## In search of the right biaxial strain in the (001) plane: the in-plane stress of PbS (rock salt)

The aim here is to find the biaxial strain in the (001) plane at which PbS (rock salt) attains an in-plane stress of -1.2 GPa, to within 0.2 GPa. The answer comes from calculations with PBE, run in SIESTA. Within this study, a crystal can be computed at -1.5, -0.75, +0.75 and +1.5 % only.

The first run, at -1.5 %, gives -2.3 GPa.

It is well established that more stretching needs more tensile stress. As the current result was too low, the setting +0.75 % was the sensible next choice, and it returned 1.0 GPa.

A linear estimate from the two most recent results points to roughly -0.75 %. The closest setting that can be used is -0.75 %, and it yields -1.1 GPa.

The value is acceptably close to -1.2 GPa, and no further runs are required.